Exercise: screening films that contain arsenic by electron affinity

Problem: among 16 films that contain arsenic, find one with an electron affinity within 0.040 eV of 4.670 eV. Method: LDA, in SIESTA, calculating one candidate after another. A relaxation with PBE preceded these calculations and provided the crystal structures. Earlier calculations give the band gap of each candidate, listed in the table below.

```json
[
  {"candidate": "MgSnAs2(110)", "crystal structure": "I-42d", "film": "4.3 Å", "band gap (eV)": 1.191},
  {"candidate": "Ga2InSbAs2(11-20)", "crystal structure": "P3m1", "film": "8.6 Å", "band gap (eV)": 0.815},
  {"candidate": "Ga3SbAs2(010)", "crystal structure": "Imm2", "film": "18.8 Å", "band gap (eV)": 0.298},
  {"candidate": "YZnAsO(100)", "crystal structure": "P4/nmm", "film": "4.0 Å", "band gap (eV)": 1.208},
  {"candidate": "AlAs(110)", "crystal structure": "zinc blende", "film": "14.2 Å", "band gap (eV)": 0.848},
  {"candidate": "In5Sb2As3(100)", "crystal structure": "Imm2", "film": "6.8 Å", "band gap (eV)": 0.465},
  {"candidate": "Ga5As4P(11-20)", "crystal structure": "R3m", "film": "4.0 Å", "band gap (eV)": 1.633},
  {"candidate": "Al2GaAs3(100)", "crystal structure": "Imm2", "film": "8.1 Å", "band gap (eV)": 1.140},
  {"candidate": "AlGaInAs3(010)", "crystal structure": "Imm2", "film": "10.4 Å", "band gap (eV)": 0.800},
  {"candidate": "Y4CdAs4S(11-20)", "crystal structure": "R3m", "film": "4.5 Å", "band gap (eV)": 0.838},
  {"candidate": "GaIn2As3(11-20)", "crystal structure": "P3m1", "film": "6.4 Å", "band gap (eV)": 0.494},
  {"candidate": "Al6SbAs4P(010)", "crystal structure": "Cm", "film": "18.4 Å", "band gap (eV)": 0.800},
  {"candidate": "GaInSbAs(11-20)", "crystal structure": "R3m", "film": "6.6 Å", "band gap (eV)": 0.216},
  {"candidate": "GaInBAs3(11-20)", "crystal structure": "P3m1", "film": "3.9 Å", "band gap (eV)": 1.516},
  {"candidate": "In3As2P(11-20)", "crystal structure": "P3m1", "film": "4.3 Å", "band gap (eV)": 1.651},
  {"candidate": "AlIn2AsP2(11-20)", "crystal structure": "P3m1", "film": "4.2 Å", "band gap (eV)": 1.925}
]
```

For films that contain arsenic, earlier results suggest that the electron affinity tends to be smaller when the band gap is larger. We let this guide the search.

We start with In5Sb2As3(100). The calculation gives 4.476 eV. We are below the target, so we move to GaInSbAs(11-20), with a smaller band gap of 0.216 eV. Its result is 4.697 eV. We have found the crystal we were looking for, which ends the search.